**Volume per atom of TiAl3 (I4/mmm) as a function of pressure**

I ran LDA in CP2K to find the pressure at which TiAl3 (I4/mmm) reaches a volume per atom of 14.62 Å³. The tolerance was 0.03 Å³. I can only run it at 0, 1.5, 3 and 6 GPa.

Starting at 0 GPa, I got 15.00 Å³.

Right now the value is too high. Since pressure lowers the volume per atom, I moved to 1.5 GPa. The value there is 14.81 Å³.

A linear estimate through the last two runs points to about 3.0 GPa. 3 GPa is the nearest setting available, and it gives 14.64 Å³.

This one is within the tolerance. The search is finished.